**Volume per atom of Ta2AsP (Imm2) versus strain along [100] under uniaxial stress: search for a target value**

For Ta2AsP (Imm2), the strain along [100] under uniaxial stress giving a volume per atom of 16.62 Å³ (within 0.01 Å³) is determined by PET-MAD-S 1.6 calculations in UPET. Calculations are available only at 0, +0.75, +1.5 and +2.25 %.

Starting at 0 %, the result is 16.51 Å³.

The result so far is too low. The search continues on the side indicated by the fact that stretching a crystal usually gives it more volume, with +1.5 % giving 16.62 Å³. The result meets the target of 16.62 Å³ within tolerance, so the search stops here, after two runs.